Calculations with r2SCAN in the unnamed plane-wave code are used to determine the biaxial strain in the plane normal to [111] at which the pressure of CdSe (zinc blende) comes to 1.20 GPa, within a tolerance of 0.06 GPa. A run is possible at each of -2.5, -2.08, -1.67, -1.25, -0.83 and -0.42 %, and these are the only settings we can use.

The search opens with a run at -0.83 %, and the result is 0.48 GPa. The result up to this point is too low. It is known that stretching a crystal lowers the pressure in it, so the setting has to be shifted accordingly, and with -2.08 % the calculation gives 1.22 GPa. The result is close enough to the target value of 1.20 GPa to fall within the tolerance, and the search is complete after two runs. An interpolation between the runs places the setting for exactly 1.20 GPa at about -2.046 %.